# A target band gap: choosing among crystals of three elements

Which of 17 crystals of three elements has a band gap of 4.853 eV, within 0.200 eV? We calculate the band gap for one candidate at a time, with mBJ in VASP 6.6.1. Before these calculations, the structures had been relaxed with a different method, PBE.

Each candidate's mean atomic mass is already available:

```
candidate                  mean atomic mass (u)
Sc3InN4 (Cmmm)                               38
GaAlAs2 (Pmn2_1)                             62
Zn5BeO6 (P31m)                               36
Be4CdSe5 (I-4m2)                             54
CsPbF3 (cubic perovskite)                    79
NaAgCl2 (P4/mmm)                             50
Ga6P5N (C222)                                49
In3SbAs2 (P3m1)                             103
AlGaO3 (Cm)                                  29
HfSi2N4 (Pm)                                 42
NaLiC2 (C2/c)                                13
KBiO3 (R-3)                                  59
Y2Si2O7 (C2/m)                               31
Hg3SeS2 (P3m1)                              124
MgGa2O4 (spinel)                             33
Al4BiSb3 (P-4m2)                             85
HfSiO4 (P-4m2)                               45
```

For crystals of three elements, earlier results suggest that the band gap is mostly smaller when the mean atomic mass is higher. We let this guide the search.

The first candidate is Hg3SeS2, with a band gap of 0.243 eV. Too low. We pick a crystal with a lower mean atomic mass, Be4CdSe5 (54 u), and get 3.219 eV. The last two results give a linear estimate of about 16 u for the mean atomic mass. Of the remaining crystals, NaLiC2, at 13 u, is nearest, and it gives 4.949 eV. So this is the crystal we wanted, found after three runs.